This report covers a search among 11 crystals of space group R3m for a Fermi velocity of 2.5 ×10⁵ m/s within 0.2 ×10⁵ m/s. Each candidate is calculated separately with r2SCAN in GPAW 26.7.0. The geometries were taken from a previous relaxation with PBEsol.

The mean atomic mass is already known for all candidates and is listed as follows.

```
candidate  mean atomic mass (u)
AgInTe2                   119.5
TaSiC2                     58.3
Cd2SbCl                    95.5
HfCrSiC                    67.6
MoSiC2                     37.0
KTiPBr                     49.5
WMoC                       97.3
TaNbCN                     75.0
KTiPI                      61.2
TlAuP2                    115.8
VMoC                       53.0
```

For crystals of space group R3m, earlier results link a higher mean atomic mass to a mostly higher Fermi velocity. The next candidate is chosen on that basis.

1. First candidate: KTiPBr. Calculated Fermi velocity: 1.0 ×10⁵ m/s.
2. Below target. The next candidate, HfCrSiC, has a higher mean atomic mass of 67.6 u and returns 2.5 ×10⁵ m/s.

This crystal meets the target, and no further candidates need to be checked.